Calculations with r2SCAN in VASP are used to find, among 8 crystals of space group P4/nmm, one whose volume per atom is 14.6 Å³ within 0.4 Å³. Candidates are taken one at a time. The table below gives the known mean atomic mass of each candidate.

```json
[
  {"candidate": "LiMgPdSn", "mean atomic mass (u)": 64},
  {"candidate": "MgHF", "mean atomic mass (u)": 15},
  {"candidate": "AlCoGe", "mean atomic mass (u)": 53},
  {"candidate": "HfTaSi", "mean atomic mass (u)": 129},
  {"candidate": "ZrTaN", "mean atomic mass (u)": 95},
  {"candidate": "AlGaFe2Co4", "mean atomic mass (u)": 56},
  {"candidate": "RbZnBi", "mean atomic mass (u)": 120},
  {"candidate": "Ge2SeS", "mean atomic mass (u)": 64}
]
```

In earlier results for crystals of space group P4/nmm, a larger volume per atom was mostly found where the mean atomic mass was higher. This relation, limited to crystals of space group P4/nmm, is used to select candidates. Beginning with RbZnBi, the result is 33.2 Å³. Too high, so the search moves to a lower mean atomic mass. MgHF, at 15 u, yields 9.4 Å³. That falls short, so the next candidate is AlCoGe, with a higher mean atomic mass of 53 u. The calculation gives 14.6 Å³. The crystal sought has therefore been found, after three runs.